## A search among crystals of space group I-42d that contain tellurium for a crystal with a given elastic constant C11

Among 12 crystals of space group I-42d that contain tellurium, we seek one whose elastic constant C11 equals 62.02 GPa within 3.00 GPa. The elastic constant C11 is computed with PET-OMAD-S in UPET, for a single candidate per run. We begin from values obtained in earlier calculations. The formation energy of each candidate is shown below.

| candidate | formation energy (eV/atom) |
|---|---|
| AlCuTe2 | −0.278 |
| TlCuTe2 | −0.072 |
| GaAgTe2 | −0.213 |
| LiInTe2 | −0.580 |
| Be2TeSe | −0.558 |
| AlAgTe2 | −0.281 |
| Cd2TeSe | −0.464 |
| CuBTe2 | 0.163 |
| MgHgTe2 | −0.466 |
| LiGaTe2 | −0.580 |
| AgInTe2 | −0.210 |
| Mg2TeSe | −1.013 |

For crystals of space group I-42d that contain tellurium, earlier results indicate that the elastic constant C11 is mostly higher when the formation energy is higher. The next candidate is chosen with this in mind.

1. We start with AlCuTe2 and obtain an elastic constant C11 of 73.34 GPa.
2. That is too high, so a crystal with a lower formation energy is next: Cd2TeSe, with a formation energy of −0.464 eV/atom. It gives 55.16 GPa.
3. Too low. The next candidate should have a higher formation energy, so we take AlAgTe2, whose formation energy is −0.281 eV/atom. Result: 62.77 GPa.

That meets the target of 62.02 GPa, so the search stops with this crystal.